The question here is at which share of Si replaced by B the lattice parameter a of Si3C (Imm2) reaches 3.39 Å, within 0.01 Å. We answer it with calculations using r2SCAN+D3(BJ)-ATM in the unnamed plane-wave code. Calculations are available only at the following settings: 0, 1.85, 3.33 and 8.33 %.

A first calculation at 8.33 % yields 3.25 Å. The first run was made at an extreme setting, and the result was below the target. Only one side of the range is left to try. With 3.33 % the value is 3.33 Å. Right direction, not far enough. The next run is at 0 %, which gives 3.39 Å. With this result the target of 3.39 Å is met, and the search ends.